**Target maximum zone-centre phonon frequency without LO shift among crystals of four elements**

This page records a search among 10 crystals of four elements for a maximum zone-centre phonon frequency without LO shift of 745.7 cm⁻¹, within 20.0 cm⁻¹. Each candidate is calculated in turn with GFN1-xTB in tblite. For reference, volume per atom is listed below for all candidates, taken from calculations made earlier.

```
candidate   structure  volume per atom (Å³)
Si3GeSnC3        Pmm2                 13.76
B7As2P3N2        Imm2                 10.55
Ga5InSbN5        P3m1                 15.00
Al6GaAs6N          Cm                 20.13
In5B2As3P4        R3m                 22.87
In7As2P3N2       Imm2                 23.72
Ga5SbAs3P          Cm                 24.59
HfTi3C2N2        Pmmm                 10.03
AlGa2BiP4          Pm                 22.92
ZrTi5C2N2          C2                 11.57
```

For crystals of four elements, earlier results indicate that the maximum zone-centre phonon frequency without LO shift is mostly lower when the volume per atom is larger. This trend was applied when selecting candidates. For AlGa2BiP4, the first candidate, a maximum zone-centre phonon frequency without LO shift of 401.1 cm⁻¹ is calculated. The result is below the target. B7As2P3N2, whose volume per atom is smaller (10.55 Å³), is calculated next, and 880.2 cm⁻¹ is obtained. The linear estimate from the last two results is a volume per atom of about 14.02 Å³. The remaining candidate nearest to that is Si3GeSnC3, at 13.76 Å³, and it gave 767.5 cm⁻¹. Following a straight line through the last two results, a volume per atom of about 14.38 Å³ should fit. Ga5InSbN5, with 15.00 Å³, is the nearest remaining and gives 524.8 cm⁻¹. Search outcome: no match. According to the guiding rule and the values computed so far, the wanted crystal should have a volume per atom in the range 13.76 Å³ to 15.00 Å³. No candidate left untested falls within this range. The closest value, 767.5 cm⁻¹, was given by Si3GeSnC3.